We wish to identify which of 11 crystals that contain titanium comes within 0.0200 Å of a mean nearest-neighbour distance of 2.6194 Å. Each candidate is calculated separately in VASP with SCAN.

The following table lists the known mean atomic mass of each crystal.

```
candidate             structure  mean atomic mass (u)
TiAl5Cu                  P4/mmm                 35.19
TiW                        Cmmm                115.85
Ti4VCN4                     R3m                 31.04
ZrTiCN                      R3m                 41.28
Ti2Al2Cu2PtIr             P-4m2                 83.01
TiAl6W                     Cmmm                 49.20
Zr2TiTaN2                  Amm2                 73.21
Zr2Hf2TiN5                 R-3m                 65.73
ZrTiTa2N4                  Pmm2                 69.63
TiGeO3         cubic perovskite                 33.70
TiSe2                  P4_2/mnm                 68.60
```

For crystals that contain titanium, earlier results suggest a simple rule: where the mean atomic mass is higher, the mean nearest-neighbour distance is mostly larger as well. We let this rule guide the search. To begin with, we calculate Ti4VCN4 and find a mean nearest-neighbour distance of 2.0964 Å. Since the value is too low, the next candidate should have a higher mean atomic mass. We take Ti2Al2Cu2PtIr (83.01 u) and find 2.6077 Å. This crystal meets the target within the tolerance, which concludes the search.